### Matching the mean nearest-neighbour distance of B5P3N2 (Imm2) to a target value through the biaxial strain in the (010) plane

At which biaxial strain in the (010) plane does the mean nearest-neighbour distance of B5P3N2 (Imm2) come to 1.735 Å, within 0.001 Å? This is determined with GFN1-xTB in tblite. Calculations are available for 0, +1, +2 and +3 % only.

The first calculation, at 0 %, results in 1.726 Å. So far the value is too low. +2 % is tried next, since stretching a crystal usually moves its atoms apart. It gives 1.743 Å. From the last two runs, a straight line suggests about +1.1 %. The closest setting available is +1 %, which yields 1.735 Å. With this, the tolerance is satisfied. In total, three runs were made.

The complete sequence of runs is given in the table below.

| strain (%) | mean nearest-neighbour distance (Å) |
|---|---|
| 0 | 1.726 |
| 2 | 1.743 |
| 1 | 1.735 |